Candidates: 15 films that contain oxygen. Wanted: an ionisation energy of 2.8 eV, tolerance 0.2 eV. The ionisation energy is computed candidate by candidate with HSE06 in the unnamed plane-wave code. The crystal structures were relaxed beforehand with r2SCAN. For each candidate, the band gap is already known from earlier calculations. The values are:

```
candidate         crystal structure    film  band gap (eV)
LiNbO2(11-20)              P6_3/mmc   7.2 Å          1.007
NbVO5(010)                       Cm   3.7 Å          3.809
Li2VO2F(110)                   C2/m   7.9 Å          1.839
Li2MgZrO4(100)                I-4m2   4.2 Å          5.081
Sr2Ca2BiSbO(100)               I4mm   9.5 Å          0.427
La3LuO6(010)                     Cm   3.8 Å          3.851
Nb2Cu3O8(010)                   P-1  14.4 Å          0.541
NaCoO2(11-20)                  R-3m   8.7 Å          2.546
CuPbAsO4(001)                   P-1  15.0 Å          2.855
Ba3IrO6(010)                   C2/m  12.0 Å          1.671
WO3(11-20)                   P6/mmm  12.4 Å          1.860
Th2CeO6(001)                   Immm  17.5 Å          3.260
LaYO3(11-20)                  P-3m1   7.5 Å          3.864
ThHfSi2O8(100)                I-4m2  10.3 Å          5.789
KLaTiO4(100)                 P4/nmm   9.5 Å          4.185
```

Among films that contain oxygen, a larger band gap mostly goes with a higher ionisation energy. This is known from earlier results. The search uses it to pick candidates. CuPbAsO4(001) is calculated first. It gives 7.2 eV. Too high. So the next pick has a smaller band gap. Sr2Ca2BiSbO(100), with 0.427 eV, gives 2.8 eV. The target was 2.8 eV. This crystal meets it. No further candidates are needed.